**Maximum zone-centre phonon frequency without LO shift among crystals that contain tin**

Calculations with PBE in VASP, done one candidate at a time, are used to find which of 13 crystals that contain tin has a maximum zone-centre phonon frequency without LO shift of 613.8 cm⁻¹ within 30.0 cm⁻¹. From earlier calculations, the volume per atom of every candidate is already known:

```json
[
  {"candidate": "Hf2SiSnO8", "structure": "Cmm2", "volume per atom (Å³)": 11.419},
  {"candidate": "SnPbTeS", "structure": "P4/mmm", "volume per atom (Å³)": 30.673},
  {"candidate": "TiSnSe4", "structure": "I-4m2", "volume per atom (Å³)": 28.771},
  {"candidate": "SrSnS3", "structure": "P6_3mc", "volume per atom (Å³)": 26.575},
  {"candidate": "SnO2", "structure": "Pa-3", "volume per atom (Å³)": 11.549},
  {"candidate": "Sn2Pb3Te3Se2", "structure": "I4mm", "volume per atom (Å³)": 32.657},
  {"candidate": "GeSn2Pb", "structure": "P3m1", "volume per atom (Å³)": 34.864},
  {"candidate": "SnO2", "structure": "P3_221", "volume per atom (Å³)": 18.344},
  {"candidate": "CdSnN2", "structure": "P-4m2", "volume per atom (Å³)": 16.082},
  {"candidate": "MnNi2Sn", "structure": "Heusler", "volume per atom (Å³)": 13.903},
  {"candidate": "SnPbO2", "structure": "R3m", "volume per atom (Å³)": 19.162},
  {"candidate": "Si2GeSnO8", "structure": "Cmmm", "volume per atom (Å³)": 9.540},
  {"candidate": "ZrGe2SnO6", "structure": "P4/mmm", "volume per atom (Å³)": 13.712}
]
```

Among crystals that contain tin, a larger volume per atom has mostly gone with a lower maximum zone-centre phonon frequency without LO shift in earlier results, and the search uses this to choose.

Starting with Si2GeSnO8 gives 835.3 cm⁻¹.

With the result too high, CdSnN2 is chosen for its larger volume per atom of 16.082 Å³. It returns 543.0 cm⁻¹.

The last two points, taken on a straight line, suggest a volume per atom of about 14.497 Å³. The best remaining match is MnNi2Sn, with 13.903 Å³, and its result is 208.6 cm⁻¹.

Contrary to the rule of thumb, MnNi2Sn lands further from the target. Other factors besides volume per atom play a part. With the result too low, Hf2SiSnO8 is chosen for its smaller volume per atom of 11.419 Å³. It returns 790.1 cm⁻¹.

A straight line through the last two results puts the target at a volume per atom of about 12.172 Å³. Of the remaining candidates, SnO2 (Pa-3) comes nearest (11.549 Å³) and gives 606.8 cm⁻¹.

That value meets the target of 613.8 cm⁻¹, so this crystal is the one looked for.